Goal for Ti5CN4 (I4/m): find the biaxial strain in the (001) plane that gives a volume per atom of 9.57 Å³, to within 0.02 Å³. Runs are done in CP2K at the PBE level. The available settings are -0.8, 0, +0.8 and +1.6 %, and no others can be run.

At 0 % the result is 9.69 Å³.

Current value too high. As stretching a crystal usually gives it more volume, -0.8 % is the setting to try now. It gives 9.58 Å³. That is within the tolerance of the target, so the search stops here.